Target: an effective hole mass of 0.507 mₑ, within 0.050 mₑ. Candidates: 10 crystals of space group Immm. Each is calculated in turn with r2SCAN in the unnamed code. Each candidate's band gap is already known from earlier calculations, as listed below.

```
candidate,band gap (eV)
MgPb2TeSe2,0.55
Lu2YN3,0.34
Sc4GaN5,0.81
Hf2GeSnO8,2.69
Mg3Te2Se,1.05
Sc4InN5,1.00
Si3GeO8,4.85
Y2Se3,1.71
Sc4AlN5,0.62
Li2Cu2NCl,2.02
```

In earlier results for crystals of space group Immm, band gap and effective hole mass mostly rise together. A candidate with a larger band gap is therefore expected to have a larger effective hole mass.

First: Si3GeO8. Result: 1.265 mₑ. Since the value is too high, Hf2GeSnO8 is tried next for its smaller band gap of 2.69 eV. It gives 1.694 mₑ. Hf2GeSnO8 goes against the rule of thumb: its result lies further from the target. The band gap alone does not decide. The search goes on. Since the value is too high, MgPb2TeSe2 is tried next for its smaller band gap of 0.55 eV. It gives 0.197 mₑ. A linear estimate from the last two results gives a band gap of about 0.99 eV. The closest remaining candidate is Sc4InN5, with 1.00 eV. It gives 0.487 mₑ. A match. Search finished after four runs.